## Which of the crystals of space group R3 that contain oxygen has the required density of states near the Fermi level

Our task is to find, among 15 crystals of space group R3 that contain oxygen, a crystal whose density of states near the Fermi level equals 0.71 states/eV per atom within 0.02 states/eV per atom. Calculations with PBE in Quantum ESPRESSO 7.5 are carried out for one candidate at a time. We begin from the values of volume per atom found in earlier calculations, which are given for each candidate in the table.

| candidate | volume per atom (Å³) |
|---|---|
| Sc2MnFeO6 | 10.9 |
| MnFeSb2O6 | 13.1 |
| Sc2FeRuO6 | 11.2 |
| Ti2RuBiO6 | 11.7 |
| TaV2MoO6 | 10.6 |
| Mn3CrO6 | 10.0 |
| TiCr3O6 | 10.0 |
| MnFeBi2O6 | 12.3 |
| ScTiBi2O6 | 13.2 |
| La2RuBiO6 | 15.2 |
| VCrO3 | 9.8 |
| V3CrO6 | 9.9 |
| TiIn3O6 | 12.7 |
| Sc2MnBiO6 | 12.6 |
| AlRu2BiO6 | 11.6 |

Among crystals of space group R3 that contain oxygen, a larger volume per atom has mostly gone together with a lower density of states near the Fermi level in earlier results. We use this tendency to choose among the candidates.

We begin with Ti2RuBiO6, for which the calculation gives 0.36 states/eV per atom. This is too low, so a crystal with a smaller volume per atom is taken next: VCrO3, with a volume per atom of 9.8 Å³. It gives 0.72 states/eV per atom. The result matches the target of 0.71 states/eV per atom within the tolerance, so this is the crystal we were looking for.